The question is which of 10 films with (001) faces that contain oxygen has an ionisation energy of 5.328 eV, within 0.090 eV. The ionisation energy is calculated with r2SCAN in VASP, one candidate at a time.

The mean nearest-neighbour distance of each candidate is known from earlier calculations and is listed in the following table.

| candidate | crystal structure | film | mean nearest-neighbour distance (Å) |
|---|---|---|---|
| Ag4WO4(001) | I4/mmm | 4.8 Å | 2.11 |
| CaMoO4(001) | I4_1/a | 5.7 Å | 1.86 |
| Ta2ZnO6(001) | P4_2/mnm | 9.2 Å | 1.87 |
| BiPO4(001) | Cmcm | 10.8 Å | 1.67 |
| BaWO4(001) | I4_1/a | 9.4 Å | 1.95 |
| SrWO4(001) | I4_1/a | 8.9 Å | 1.92 |
| BaCeO3(001) | Pnma | 6.2 Å | 2.24 |
| Al4GeO8(001) | C2/m | 22.8 Å | 1.79 |
| ZrHfO4(001) | P-42_1m | 6.4 Å | 1.95 |
| NbInO4(001) | P2/c | 7.7 Å | 1.93 |

In earlier results for films with (001) faces that contain oxygen, the ionisation energy mostly falls as the mean nearest-neighbour distance rises, and this relation guided which candidate came next.

The initial candidate, BaWO4(001), has a calculated ionisation energy of 7.260 eV.

As the value is above the target, BaCeO3(001) is chosen next for its larger mean nearest-neighbour distance of 2.24 Å, and it gives 5.034 eV.

Too low a value calls for a smaller mean nearest-neighbour distance, so Ag4WO4(001), with 2.11 Å, follows and gives 5.359 eV.

Its result meets the target of 5.328 eV within the tolerance, which identifies it as the crystal sought.